## Finding the biaxial strain in the (001) plane at which GeC (rock salt) reaches a target density

The question here is at which biaxial strain in the (001) plane the density of GeC (rock salt) reaches 6.46 g/cm³, within 0.02 g/cm³. Calculations with PET-OMat-S in UPET are used to answer it. Within this work, runs are possible at -3, -1.5, 0, +1.5 and +3 % and at no other settings.

At 0 %, the first run yields 6.69 g/cm³. It is known that stretching a crystal usually lowers its density. With the present value too high, the next run therefore uses +1.5 %, which yields 6.57 g/cm³. A straight line through the last two runs reaches the target at about +2.9 %. The nearest available setting is +3 %, and it gives 6.45 g/cm³. With this value inside the tolerance, the search is complete after three runs.